Which of these 13 crystals of two elements has a volume per atom of 33.321 Å³, give or take 0.900 Å³? We work through them one by one with PBEsol runs in VASP.

We already have the mean atomic mass for all candidates, listed here:

```
candidate  structure  mean atomic mass (u)
Fe3Ni          Fm-3m                 56.56
ScTe       NiAs type                 86.28
NbW        CsCl type                138.37
BaS2            Immm                 67.15
In2Au         P4/mmm                142.20
RbSn3       P6_3/mmc                110.40
SnP          WC type                 74.84
NiSb2           Pnnm                100.74
Tl2Te5          I4/m                149.54
EuH2          rutile                 51.33
ZrO2        I4_1/amd                 41.07
Ge7Sn            R3m                 78.39
Ni5Pt          P-3m1                 81.42
```

Earlier results for crystals of two elements show that those with a higher mean atomic mass mostly have a larger volume per atom, which helps pick the next candidate.

Starting with Fe3Ni: 11.097 Å³. Below target. Next is In2Au, with a higher mean atomic mass (142.20 u). Result: 22.607 Å³. That falls short. Trying a higher mean atomic mass with Tl2Te5 (149.54 u) gives 33.621 Å³. So this crystal is the one the search was after. Done after three runs.